The substitution energy of 8 chlorine-doped crystals that contain selenium is calculated one by one with PBEsol in VASP until one comes to -0.29 eV within 0.06 eV. The table lists the distance to the site's neighbours of every candidate, taken from earlier calculations.

\begin{tabular}{lrrr}
\hline
candidate & crystal structure & defect & mean distance to neighbours (Å) \\
\hline
ZnCd3TeSe3 & P3m1 & Cl-doped, cell of 32 atoms & 2.715 \\
BeSe & zinc blende & Cl-doped, cell of 54 atoms & 2.336 \\
TiSn3Se2S6 & Cm & Cl-doped, cell of 24 atoms & 2.709 \\
Cu2SeBr & R3m & Cl-doped, cell of 28 atoms & 2.357 \\
Bi2Sb2Te3Se3 & – & Cl-doped, sheet, cell of 20 atoms & 3.163 \\
Mg2MnSe3 & Immm & Cl-doped, cell of 36 atoms & 2.810 \\
Zn6TeSe3S2 & Pm & Cl-doped, cell of 24 atoms & 2.582 \\
ZnCdSeS & P3m1 & Cl-doped, cell of 36 atoms & 2.724 \\
\hline
\end{tabular}

Among chlorine-doped crystals that contain selenium, a larger distance to the site's neighbours has mostly gone with a lower substitution energy in earlier results. The choice of the next candidate relies on this, within chlorine-doped crystals that contain selenium only.

1. The search begins with Cl-doped ZnCd3TeSe3, whose substitution energy comes out at 0.41 eV.
2. Above target, so a larger distance to the site's neighbours is needed. Cl-doped Mg2MnSe3, at 2.810 Å, gives 0.36 eV.
3. The result exceeds the target. Next is Cl-doped Bi2Sb2Te3Se3, whose distance to the site's neighbours is larger at 3.163 Å, and it gives -0.47 eV.

Search ended without a match. The results so far and the search rule place the wanted crystal at a distance to the site's neighbours between 2.810 Å and 3.163 Å, but none of the untried candidates falls in that range. The closest result was that of Cl-doped Bi2Sb2Te3Se3, at -0.47 eV.